### Selecting from crystals of space group P3m1 by transverse speed of sound

This search looks for a crystal with a transverse speed of sound of 4.55 km/s, within 0.08 km/s, among 15 crystals of space group P3m1. The transverse speed of sound is calculated with MACE-MPA-0 in MACE, one candidate at a time.

Earlier calculations give the mean nearest-neighbour distance for every candidate. They are listed below.

```
candidate     mean nearest-neighbour distance (Å)
TiAlAg                                      2.834
ZrTaCN                                      2.244
Co5Ni2Si2Ge2                                2.332
MgCuSeS                                     2.379
MgZn4Cd3O8                                  2.030
CdHg2Se3                                    2.710
TiTaMoC3                                    2.181
Al3CoAg2                                    2.601
Al3CoAg                                     2.481
TaNb3SiC3                                   2.272
ZrHf2Nb3N6                                  2.226
Al2Ga4As5P                                  2.457
Al2CuRh2                                    2.484
Al2In2Sb2PN                                 2.346
TiCo6Si3Ge3                                 2.392
```

In earlier results for crystals of space group P3m1, the mean nearest-neighbour distance and the transverse speed of sound mostly move in opposite directions. Candidates with a larger mean nearest-neighbour distance are therefore expected to have a lower transverse speed of sound. This guides the choice.

The first candidate is TiCo6Si3Ge3. Its transverse speed of sound comes out as 3.60 km/s. The target is higher than this result. The next choice is TiTaMoC3, whose mean nearest-neighbour distance is smaller, at 2.181 Å. It gives 4.51 km/s. The sought crystal has been found. No further candidates are checked.